This memo describes a search for the share of Al replaced by B at which AlN (wurtzite) has a lattice parameter c of 4.374 Å, with a tolerance of 0.050 Å. The calculations use PBE in Quantum ESPRESSO. Only the following settings can be evaluated: 0, 25, 50, 75 and 100 %.

An initial run is made at 0 % and gives 5.024 Å. The opening run was placed at the end of the range and returned a value above the target. This leaves candidate settings on one side only. The run at 25 % follows and yields 4.840 Å.

The linear estimate based on the last two runs is approximately 88 %. The closest setting that can be used is 100 %, and it yields 4.224 Å. A linear estimate from the last two runs places the target near 82 %. The run is therefore made at 75 %, the closest available setting, and gives 4.463 Å. The neighbouring settings 75 % and 100 % give results on either side of 4.374 Å, and both miss the tolerance. The best available setting is therefore 75 %, with 4.463 Å. On a straight line between the two results, the target corresponds to about 84 %.